Tuning the mean nearest-neighbour distance of ZnInAsTe (R3m) by share of As replaced by P

This memo reports a search for the share of As replaced by P at which ZnInAsTe (R3m) has a mean nearest-neighbour distance of 2.5238 Å, to within 0.0070 Å. All runs use r2SCAN in the unnamed plane-wave code. Only the following settings can be checked: 0, 33.3, 66.7 and 100 %.

A first calculation at 33.3 % returns 2.5036 Å. The result falls short of the target, and a single run cannot tell which way to move. At 100 %, the second run gives 2.4712 Å. Reversing direction to 0 % yields 2.5409 Å. Result of the search: no setting found. The target, 2.5238 Å, falls between the values for the neighbouring settings 0 % and 33.3 %, and neither is close enough. 0 % is nearer, at 2.5409 Å. Interpolating linearly, the target would be reached at about 15 %.